## Crystals of space group Pc selected by their effective hole mass

Using PBEsol in Quantum ESPRESSO, we calculate the effective hole mass of 11 crystals of space group Pc one at a time until one reaches 0.7 mₑ, within 0.1 mₑ. As a starting point, the following table gives the band gap of each candidate, taken from earlier calculations.

\begin{tabular}{lr}
\hline
candidate & band gap (eV) \\
\hline
HgSe2C2 & 1.84 \\
Ga4As3P & 0.72 \\
Mg2SiGeN4 & 3.41 \\
AlIn3N4 & 0.43 \\
Al4As3P & 1.30 \\
Zn2SiSnN4 & 1.31 \\
ZnPdP4 & 0.45 \\
Cs2ZnCdO3 & 0.88 \\
ScNbO4 & 2.69 \\
NaLiI2O6 & 2.25 \\
BeAg2SiO4 & 0.96 \\
\hline
\end{tabular}

Among crystals of space group Pc, a larger band gap has mostly gone together with a larger effective hole mass in earlier results, and the search makes use of this. Starting with AlIn3N4, we obtain an effective hole mass of 0.2 mₑ. This is too low, so a crystal with a larger band gap is chosen next: Cs2ZnCdO3, with a band gap of 0.88 eV. It gives 1.7 mₑ. The last two results, joined by a straight line, point to a band gap of about 0.58 eV. We take ZnPdP4, whose band gap of 0.45 eV is closest, and obtain 0.7 mₑ. Since this result falls within the tolerance, this is the crystal that was sought, found after three runs.